For YAlN2 (P3m1) we seek the biaxial strain in the (0001) plane that brings its density to 4.276 g/cm³, allowing a tolerance of 0.008 g/cm³. The calculations are run with LDA in CP2K. The calculations can be carried out only at the following settings: -3, -1.5, 0, +1.5 and +3 %.

A first calculation at 0 % yields 4.344 g/cm³. It is known that stretching a crystal usually lowers its density. With the present result too high, that points us towards +1.5 %, and the calculation there gives 4.295 g/cm³. The last step went the right way but not far enough, so we go further, to +3 %. This gives 4.255 g/cm³. Between +1.5 % and +3 % there are no further settings, and although their results straddle 4.276 g/cm³, neither is close enough. We report +1.5 % as the closest, at 4.295 g/cm³. Drawing a straight line between the two results, the target would be met at about +2.2 %.